We want to find, among 11 crystals of space group Pnnm, a crystal whose density is 7.4 g/cm³, allowing 0.2 g/cm³. The density is calculated for one candidate after another with PBEsol in ABINIT. The table below lists the known mean atomic mass of each candidate.

```
candidate  mean atomic mass (u)
RuS2                       55.1
TaS2                       81.7
CaCl2                      37.0
CoS2                       41.0
AlH3                        7.5
GaHO2                      25.7
CoTe2                     104.7
CoSe2                      72.3
RuP2                       54.3
W2C                       126.6
PtS2                       86.4
```

Earlier results for crystals of space group Pnnm show that those with a higher mean atomic mass mostly have a higher density, and this guides the choice.

First we calculate CoS2 and obtain 5.0 g/cm³.

The value falls short, so we go to RuS2, whose mean atomic mass of 55.1 u is higher. We obtain 6.1 g/cm³.

If we draw a straight line through the last two results, the target falls at a mean atomic mass of roughly 71.8 u. The closest candidate left is CoSe2, at 72.3 u, which yields 7.3 g/cm³.

This crystal satisfies the requirement, and we can stop after three runs.